Here the question is which crystal among 14 crystals that contain cadmium reaches a density of 7.478 g/cm³, within 0.200 g/cm³. We calculate the density candidate by candidate with MACE-MPA-0 in MACE. The mean atomic mass of every candidate is known in advance and is given in the following table.

| candidate | structure | mean atomic mass (u) |
|---|---|---|
| ZnCd2HgSe4 | Pm | 101 |
| GdCdHg | P6_3/mmc | 157 |
| ZnCd5S6 | R3 | 68 |
| Zn2CdSnO4 | P4mm | 53 |
| CdPbTeSe | R3m | 132 |
| CdPb3Te2Se2 | R3m | 143 |
| Zn2CdGeO4 | Pm | 47 |
| MgCdS2 | I-42d | 50 |
| CdGeAs2 | I-42d | 84 |
| MgCd3S4 | R3m | 61 |
| MnCdS2 | P3m1 | 58 |
| MgCd2N2 | I4/mmm | 55 |
| InCdS2Cl | P2/m | 65 |
| Mn2CdHg | Heusler | 106 |

Among crystals that contain cadmium, earlier results show that the density is mostly higher when the mean atomic mass is higher, which gives us a sensible order in which to test the candidates.

As a first candidate we take Zn2CdGeO4, which gives 5.783 g/cm³. That falls short of the target, so we move to CdGeAs2, which has a higher mean atomic mass of 84 u. The calculation gives 5.279 g/cm³. Against our expectation, the result for CdGeAs2 moved away from the target, a reminder that the mean atomic mass is only a rough guide. The search continues. Since we are below the target, the next candidate should have a higher mean atomic mass. We choose CdPbTeSe, whose mean atomic mass is 132 u, and get 7.432 g/cm³. This crystal is therefore the one we were looking for, and the search ends here.